The target is a strain normal to the plane of -2.0 % for ZnO (wurtzite), within 0.3 %. The corresponding biaxial strain in the (0001) plane is located by a sequence of WC calculations in SIESTA. Calculations can be carried out only at -3, -1.5, +1.5 and +3 %.

A first calculation at +3 % gives -3.6 %.

The current value is too low. It is known that a crystal that is stretched in a plane usually gets thinner across it. The search therefore moves to +1.5 %, which yields -2.0 %. Since this is within the tolerance, the search terminates here, having required two runs.